The aim is to find the pressure at which GaAs (zinc blende) has a volume per atom of 23.915 Å³, to within 0.040 Å³. I use PBE in CP2K. Available settings: 0, 0.5, 1, 1.5 and 2 GPa. Calculations at other settings are not possible.

Run one, at 0 GPa: 23.997 Å³. Result so far: too high. It is known that pressure lowers the volume per atom, which points to 0.5 GPa. That run gives 23.815 Å³. The search ends without a match. Results for 0 GPa and 0.5 GPa, adjacent settings, fall on either side of 23.915 Å³, and both are outside the tolerance. 0 GPa comes closest at 23.997 Å³. Interpolating linearly between them, I estimate the target setting at about 0.23 GPa.